Using Tersoff in LAMMPS 22 Jul 2025, we look for the biaxial strain in the (010) plane that brings the strain normal to the plane of Si7Ge (C2/m) to 0.440 %, allowing a tolerance of 0.090 %. No settings other than -1.5, -0.75, +0.75 and +1.5 % were considered in the runs.

We begin at +0.75 %, where the calculation yields -0.471 %. The current value is too low, and the physics offers a clear guide here: a crystal that is stretched in a plane usually gets thinner across it. Following this, the search turns to -0.75 %, where the value is 0.454 %. With the result now inside the tolerance, the search ends. It required two runs in all.